# Dependence of the density of AlGaPN (Cm) on the biaxial strain in the (010) plane

The aim is to find the biaxial strain in the (010) plane at which the density of AlGaPN (Cm) reaches 4.027 g/cm³, within 0.008 g/cm³. Calculations with PET-MAD-S 1.6 in UPET are used to answer this. Calculations are available only at the settings -3, -2, -1 and 0 %.

The initial run is made at 0 % and gives 3.918 g/cm³. The value so far is too low. Since stretching a crystal usually lowers its density, the next run used -1 %, which gave 3.970 g/cm³.

From the last two runs, a linear estimate puts the target at roughly -2.1 %. At -2 %, the nearest setting available, the result is 4.022 g/cm³. This meets the target of 4.027 g/cm³ within the tolerance, and the search concludes after three runs.

For reference, the runs described above are given below in the order in which they were made.

| strain (%) | density (g/cm³) |
|---|---|
| 0 | 3.918 |
| -1 | 3.970 |
| -2 | 4.022 |